The question addressed is which biaxial strain in the (001) plane brings the mean nearest-neighbour distance of Hf2Al3Cu (Cm) to 2.559 Å, within 0.003 Å. Answers are obtained from PET-MAD-S 1.6 calculations carried out in UPET. Calculations are available only at the following settings: -3, -2, -1 and 0 %.

At 0 %, the initial calculation yields 2.578 Å.

So far the value is too high. It is known that stretching a crystal usually moves its atoms apart. The search therefore moves to -1 %, and the result is 2.560 Å. With this result inside the tolerance, the search is complete after two runs.